### InAs (wurtzite): which pressure gave the volume per atom we were after

What we set out to find was the pressure that brought the volume per atom of InAs (wurtzite) to 27.459 Å³ within 0.070 Å³, using PET-MAD-S 1.6 calculations in UPET. Only the settings 0, 1, 2 and 3 GPa are admissible for the calculations.

The first run, at 0 GPa, gave 28.415 Å³. At this point the value was too high. We knew that pressure lowers the volume per atom, so we moved to 1 GPa, which gave 27.931 Å³.

We drew a straight line through the last two points, which hit the target near 2.0 GPa. We ran at 2 GPa, the closest setting we had, and got 27.487 Å³. This result was close enough to the target of 27.459 Å³, and the search ended after three runs.